Finding a crystal with a given ionisation energy among films that contain gallium

Which of 15 films that contain gallium has an ionisation energy of 5.108 eV, within 0.030 eV? To find out, we calculate the ionisation energy with PBE in the unnamed plane-wave code for one candidate after another.

The table below lists the mean nearest-neighbour distance of each candidate, taken from earlier calculations.

```
candidate,crystal structure,film,mean nearest-neighbour distance (Å)
AlGaPN(11-20),R3m,8.7 Å,1.954
AlGaIn2Sb4(010),Cm,9.1 Å,2.731
Ga2InSbAs2(11-20),P3m1,6.4 Å,2.541
AlGaInBSb4(010),Cm,6.4 Å,2.501
AlGa2In2As5(11-20),R3m,8.4 Å,2.522
GaAlAs2(100),Pmn2_1,8.1 Å,2.461
GaInAs2(11-20),P3m1,8.4 Å,2.517
GaAlSb2(11-20),R3m,13.2 Å,2.680
Ga3InP4(11-20),P3m1,5.9 Å,2.378
Ga2TeS2(100),I4_1md,7.2 Å,2.415
Al5Ga5In5As9P6(010),–,"10 Å, P at the surface",2.462
Ga3SbAs2(11-20),P3m1,8.4 Å,2.506
GaInSbAs(11-20),R3m,6.6 Å,2.609
Al2GaAsP2(010),Imm2,5.9 Å,2.380
Al2GaIn2P5(11-20),R3m,8.0 Å,2.395
```

We rely on a trend seen in earlier results for films that contain gallium. Those with a larger mean nearest-neighbour distance mostly have a lower ionisation energy. The first candidate is GaInSbAs(11-20), whose ionisation energy comes out at 4.777 eV. Too low. Moving to a smaller mean nearest-neighbour distance, the search takes Ga2TeS2(100), at 2.415 Å, which returns 5.283 eV. The last two results, joined by a straight line, suggest a mean nearest-neighbour distance of about 2.482 Å. Among those left, AlGaInBSb4(010) (2.501 Å) is closest. The result is 4.784 eV. From a linear estimate based on the last two results, the target should lie at a mean nearest-neighbour distance of roughly 2.445 Å. We take GaAlAs2(100), whose mean nearest-neighbour distance of 2.461 Å is nearest, and get 5.171 eV. Since the result exceeds the target, the next choice is Al5Ga5In5As9P6(010), whose mean nearest-neighbour distance of 2.462 Å is larger. It yields 5.107 eV. This is the crystal we were looking for, and the search ends here.